Searching among oxygen-doped crystals for a set value of maximum gap near the Fermi level

Among 11 oxygen-doped crystals, which one has a maximum gap near the Fermi level of 1.197 eV? The tolerance is 0.070 eV. Candidates are calculated one after another with PBE in the unnamed code.

The candidates and their changes in volume per atom, known from earlier calculations, are shown in the table below.

```
candidate   crystal structure                                                                defect  change in volume (%)
Si3Ge3N8                  P-6                                             O-doped, cell of 42 atoms                 1.395
Sc4In3N7                 C2/m                                             O-doped, cell of 28 atoms                 0.132
BaCa3Zn2N4               Amm2                                             O-doped, cell of 30 atoms                 0.007
Y2ScAlN4                 R-3m                                             O-doped, cell of 32 atoms                −0.216
AlN                  wurtzite                                             O-doped, cell of 48 atoms                 0.865
AgHF2                    R-3m                                             O-doped, cell of 32 atoms                −2.128
C                     diamond                                             O-doped, cell of 54 atoms                 1.358
Cu3TeS3Cl                  Cm  O-doped, +0.5% biaxial strain in the (11-20) plane, cell of 32 atoms                −1.542
LaY4N5                   R-3m                                             O-doped, cell of 30 atoms                −0.474
TiPN3                    Amm2                                             O-doped, cell of 30 atoms                 0.361
Sc2GaInN4                P3m1                                             O-doped, cell of 32 atoms                 0.655
```

The choice of candidates follows a trend seen in earlier results for oxygen-doped crystals. In these, a larger change in volume per atom usually comes with a larger maximum gap near the Fermi level. The calculation for O-doped LaY4N5 comes first. It yields 0.298 eV. This is too low. A crystal with a larger change in volume per atom is next: O-doped Sc2GaInN4, with 0.655 %. It gives 1.236 eV. This matches the target of 1.197 eV within the tolerance. It is the crystal that was sought.